Our question concerns CoGe (C2/m): which biaxial strain in the (001) plane yields a density of states near the Fermi level of 0.77 states/eV per atom within 0.01 states/eV per atom? We proceed by running PBE calculations in CP2K 2026.2. Since calculations could be done at 0, +1.5, +3 and +4.5 % only, the question must be answered among these values.

At 0 %, the starting point, the result is 0.57 states/eV per atom. Starting from the end of the range gave a value that was too low. That leaves settings on one side only. With +3 % the result is 0.68 states/eV per atom. From a straight line through the two latest points, the target should lie at roughly +5.5 %. A run at +4.5 %, the nearest setting to this, yields 0.77 states/eV per atom. That is close enough to 0.77 states/eV per atom, and the search stops after three runs.